This entry determines, by PET-OMAD-S calculations in UPET, the biaxial strain in the (111) plane at which Si (diamond) attains an in-plane stress of −1.70 GPa within 0.40 GPa. For this question I am restricted to runs at -2, -1, +1 and +2 %.

A first calculation at +2 % yields 3.64 GPa.

With the value too high at this point, I use the fact that more stretching needs more tensile stress. Accordingly I run −1 % next, which gives −1.95 GPa. With this value inside the tolerance, the search is complete after two runs.